At which pressure does the lattice parameter a of Au2Bi (P6_3/mmc) come to 5.056 Å, within 0.001 Å? This is answered by PBEsol calculations carried out in GPAW. Results can be obtained at 0, 0.5, 1 and 1.5 GPa and at no intermediate or additional settings.

At 0 GPa, a value of 5.064 Å is obtained. It is known that pressure usually shortens the lattice parameters. With the current value too high, 1 GPa was therefore chosen next, and 5.047 Å was obtained.

A straight line through the last two runs reaches the target at about 0.47 GPa. The nearest available setting is 0.5 GPa, which gives 5.056 Å. This result lies within the tolerance of the target value, so no further runs were made.